Using LDA in SIESTA, we look for the pressure at which TiCu4S4 (I-42m) has a mean nearest-neighbour distance of 2.1894 Å, give or take 0.0060 Å. Runs are limited to 0, 5, 10 and 20 GPa, and no other setting can be chosen.

The search begins with a run at 0 GPa, which gives 2.2677 Å.

So far the result is too high, and pressure usually brings the atoms closer together. The search therefore moves to 5 GPa, on the side that corrects this, and obtains 2.2255 Å.

The linear estimate from the last two runs is about 9.3 GPa, so the next run is at 10 GPa, the nearest available setting. It gives 2.1930 Å.

With that, the target is reached within the tolerance and the workflow stops.